### A set effective electron mass sought among crystals that contain magnesium

The question was which of 11 crystals that contain magnesium came to an effective electron mass of 0.205 mₑ, within 0.007 mₑ. Candidates were calculated one after the other with LDA in SIESTA.

For each candidate the band gap had been calculated before. The table gives these values.

| candidate | structure | band gap (eV) |
|---|---|---|
| Mg2ZnCdS2O2 | Pm | 1.20 |
| Mg2ZnCdSO3 | Pm | 0.71 |
| MgZnGe2O6 | R3 | 2.99 |
| Mg2GeO4 | spinel | 3.17 |
| Mg2Zn3CdTe2Se4 | Cm | 0.89 |
| MgHg2PbTe4 | R3m | 0.53 |
| Mg2ZnCd3Te2Se4 | Cm | 0.92 |
| MgZnS2 | P3m1 | 2.57 |
| Mg3AsP | Pmm2 | 1.18 |
| MgZn2CdSe4 | P3m1 | 1.06 |
| Mg2Cd2TeSe3 | P3m1 | 0.96 |

Earlier results for crystals that contain magnesium showed that those with a larger band gap mostly had a larger effective electron mass. This guided the choice of candidates. The first crystal calculated was MgHg2PbTe4, with a result of 0.102 mₑ. To bring the value up toward the target, a larger band gap was tried: Mg2ZnCdS2O2, at 1.20 eV, which gave 0.203 mₑ. Its result lay within the tolerance, so this was the crystal looked for. The search ended after two runs.